For Sr2ZnS3 (Pnma), we search for the share of Sr replaced by Ba that gives a lattice parameter b of 4.098 Å within 0.002 Å. The runs use PBE in VASP. Calculations are available only at 0, 12.5, 62.5, 87.5 and 100 %.

A first run at 100 % yields 4.298 Å. The search began at an end of the available settings. That result exceeds the target. The next candidate is 62.5 %, on the only side left. It yields 4.202 Å. A straight line through the last two runs reaches the target at about 22 %. The nearest available setting is 12.5 %. It gives 4.105 Å. The last step went the right way but not far enough. The next run, at 0 %, gives 4.094 Å. Results for 0 % and 12.5 % enclose the target of 4.098 Å. These settings are neighbours, and both miss the tolerance. The best result is 4.094 Å, for 0 %. Interpolating linearly gives an estimate of about 5 %.